At which biaxial strain in the (001) plane does the density of KCl (rock salt) reach 2.091 g/cm³, within 0.007 g/cm³? Calculations with PBE+D3(BJ) in SIESTA answer this. Only the settings -3.6, -2.4, -1.2 and 0 % are available for a run, and the search stays within them.

The first run, at 0 %, gives 1.998 g/cm³. So far the value is too low. We know that stretching a crystal usually lowers its density. This points to -2.4 % as the next setting, and it yields 2.086 g/cm³. This lies within the tolerance, so the search stops after two runs.